Using r2SCAN in VASP 6.6.1, we will search for the pressure at which the density of SrTi2PbO6 (P4/mmm) comes to 6.739 g/cm³, allowing a deviation of 0.010 g/cm³. In this tutorial, the only settings we can run are 0, 2, 4 and 6 GPa.

Starting at 0 GPa, the result is 6.673 g/cm³. So far the value is too low. Since pressure raises the density, the next setting should lie on the side this points to, so we try 2 GPa. It gives 6.742 g/cm³. That is within the tolerance of the target, so the search is finished.